One at a time, 13 crystals of four elements are calculated with PBEsol in VASP until one has a density of 6.3 g/cm³, within 0.2 g/cm³.

The candidates and their known mean atomic mass are as follows:

\begin{tabular}{lrr}
\hline
candidate & structure & mean atomic mass (u) \\
\hline
InCu2AuSn2 & I4mm & 112.72 \\
InCu2Au2Sb & I4mm & 126.27 \\
La6InHgC2 & P4/mmm & 117.29 \\
Al6GaBN8 & Pm & 22.16 \\
GaIn3As2P2 & P3m1 & 78.25 \\
Mg3Zn3Se4S2 & Pmn2\_1 & 54.09 \\
TiVMnCo & P4mm & 53.17 \\
Al2Co3Ni2Cu3 & Pm & 53.88 \\
Hg4PbSe2S3 & I4mm & 126.37 \\
ZrHfCrN3 & I4mm & 60.62 \\
SrCa2BiN & P4/mmm & 78.15 \\
Al4Ga3InN8 & Pm & 34.00 \\
Ba2TaPbO6 & P4/mmm & 75.88 \\
\hline
\end{tabular}

The choice is guided by earlier results for crystals of four elements: where the mean atomic mass is higher, the density is mostly higher as well.

The search starts with Mg3Zn3Se4S2: 3.9 g/cm³. The value is too low, so GaIn3As2P2 is tried next for its higher mean atomic mass of 78.25 u. It gives 5.1 g/cm³. Through the last two results, a straight line meets the target near a mean atomic mass of 102.41 u. InCu2AuSn2, with 112.72 u, is closest of those left and gives 9.8 g/cm³. Of all three runs, the one closest to the goal was that of GaIn3As2P2, at 5.1 g/cm³. By the results so far and the guiding rule, the crystal sought should have a mean atomic mass between 78.25 u and 112.72 u, yet no candidate still untried lies there, and the search ends.